Effect of biaxial strain in the (0001) plane on the density of Al3GaAs3P (R3m)

The biaxial strain in the (0001) plane is varied until the calculated density of Al3GaAs3P (R3m) comes within 0.01 g/cm³ of 3.73 g/cm³. All runs use PET-MAD-S 1.6 in UPET. Calculations can be carried out only at the following settings: -2, -1, 0, +1 and +2 %.

A first calculation at 0 % gives a value of 3.79 g/cm³. At this stage the result was too high. It is known that stretching a crystal usually lowers its density. Accordingly, the search moved to +1 %, where the calculated value was 3.73 g/cm³. This result lies within the tolerance, and the search ended.